Selecting from crystals that contain hafnium by refractive index

Among 15 crystals that contain hafnium, one with a refractive index of 1.995, within 0.030, is sought. The refractive index is obtained with r2SCAN in the unnamed plane-wave code, one candidate per run. The band gap of each candidate is known from earlier calculations and is listed below.

```
candidate,band gap (eV)
HfSiO4 (P2),5.28
HfTiGe2O8 (Immm),2.02
HfGe2N4 (I-42d),3.06
HfO2 (Pbcn),5.29
HfCdO3 (R-3),3.58
BaSrHf2O6 (Imm2),4.49
HfSi3O8 (C222),5.38
HfGeO4 (I4_1/amd),5.06
HfSn3O8 (C222),3.17
ZrHf3O8 (P-42m),5.01
ZrHfGe2O8 (Cm),4.54
Lu2MgHfO6 (R3),5.17
HfSO (P2_13),3.29
HfTiPb2O6 (I4mm),2.64
HfZn2SiO6 (R3),4.18
```

The candidates are crystals that contain hafnium. For such crystals that contain hafnium, earlier results link a larger band gap with a lower refractive index in most cases. The choice relies on this link.

1. HfCdO3 is calculated first and gives 2.071.
2. Since the value is above the target, a crystal with a larger band gap is chosen next. This is HfZn2SiO6 (4.18 eV), which gives 2.036.
3. Fitting a straight line to the last two points gives a target band gap near 4.88 eV. ZrHf3O8, with 5.01 eV, is the nearest candidate left and gives 2.195.
4. The rule of thumb fails for ZrHf3O8, whose result lies further from the target. The band gap is thus not decisive on its own, and further candidates are calculated. To bring the value down, HfSi3O8 is calculated next, with a larger band gap of 5.38 eV. It yields 1.845.
5. On a linear estimate, the target corresponds to a band gap of about 5.22 eV. Among the candidates not yet tried, Lu2MgHfO6 is closest with 5.17 eV. Its result is 1.969.

This crystal meets the target, which ends the search.